Among 8 crystals of space group F-43m that contain oxygen, we seek one with a Young's modulus of 55.3 GPa to within 4.0 GPa, calculating the Young's modulus with SevenNet-0 in SevenNet 0.13.0 for one candidate at a time.

The candidates are listed below together with their volume per atom, as obtained in earlier calculations.

<table>
<tr><th>candidate</th><th>volume per atom (Å³)</th></tr>
<tr><td>Sc4ZnCdO8</td><td>12.871</td></tr>
<tr><td>MgZnIn4O8</td><td>13.274</td></tr>
<tr><td>SiPbO4</td><td>25.043</td></tr>
<tr><td>SiCO4</td><td>13.686</td></tr>
<tr><td>ZnIn4HgO8</td><td>14.097</td></tr>
<tr><td>ZrSiO4</td><td>23.991</td></tr>
<tr><td>TiSiO4</td><td>20.888</td></tr>
<tr><td>SnSiO4</td><td>22.841</td></tr>
</table>

Earlier results for crystals of space group F-43m that contain oxygen indicate that those with a larger volume per atom mostly have a lower Young's modulus, and this trend guides the choice of candidates.

ZnIn4HgO8 is calculated first and gives 108.7 GPa. With the value too high, a larger volume per atom is sought, and SnSiO4 (22.841 Å³) is selected. It returns 66.1 GPa. As this exceeds the target, a crystal with a larger volume per atom is chosen next: ZrSiO4, with 23.991 Å³, which gives 54.6 GPa. The result agrees with 55.3 GPa within the tolerance, so this crystal is the one sought.